## Searching films with (11-20) faces for a target ionisation energy

We search 9 films with (11-20) faces for an ionisation energy of 5.64 eV, allowing 0.09 eV. One candidate at a time is calculated with PBE0@PBE in GPAW 26.7.0. All calculations start from structures that had been relaxed with PBEsol. Before the search, the band gap of each candidate is known from previous calculations, as listed below.

<table>
<tr><th>candidate</th><th>crystal structure</th><th>film</th><th>band gap (eV)</th></tr>
<tr><td>LiAgCl2(11-20)</td><td>R-3m</td><td>3.7 Å</td><td>6.127</td></tr>
<tr><td>TaAgO3(11-20)</td><td>R-3c</td><td>8.2 Å</td><td>4.312</td></tr>
<tr><td>Zn3Hg2SeS4(11-20)</td><td>–</td><td>8 Å, Se at the surface</td><td>3.085</td></tr>
<tr><td>BaHfS3(11-20)</td><td>P3m1</td><td>6.7 Å</td><td>3.710</td></tr>
<tr><td>LaYO3(11-20)</td><td>P3m1</td><td>7.6 Å</td><td>4.990</td></tr>
<tr><td>LiNbO3(11-20)</td><td>R3c</td><td>5.1 Å</td><td>6.219</td></tr>
<tr><td>Ge3TeSeS(11-20)</td><td>P3m1</td><td>4.0 Å</td><td>2.285</td></tr>
<tr><td>LiInO2(11-20)</td><td>R-3m</td><td>9.5 Å</td><td>3.858</td></tr>
<tr><td>CdZnS2(11-20)</td><td>P3m1</td><td>5.9 Å</td><td>4.077</td></tr>
</table>

Earlier results for films with (11-20) faces show that those with a larger band gap mostly have a higher ionisation energy. This guides the choice of the next candidate.

1. The calculation for BaHfS3(11-20), the first candidate, gives 6.41 eV.
2. Above the target: the next choice is Ge3TeSeS(11-20), with a smaller band gap of 2.285 eV, giving 5.60 eV.

This crystal is the one sought, and the search ends.